The mean nearest-neighbour distance of K2CuAs (Cmcm) was to be brought to 2.790 Å, within 0.005 Å, by choosing the pressure. Each run used PBE in VASP. Runs were possible only at 0, 1.5, 3 and 4.5 GPa.

A first calculation at 0 GPa returned 2.892 Å. The last value came out too high. As pressure usually brings the atoms closer together, the appropriate side was clear, and 1.5 GPa produced 2.851 Å.

The direction was right, the step too small. The next run, at 3 GPa, gave 2.818 Å. A straight line through the two latest runs gave about 4.3 GPa for the target, so the next run was at 4.5 GPa, the closest available. It gave 2.791 Å. The result fell inside the tolerance, so no further runs were made. The search took four runs.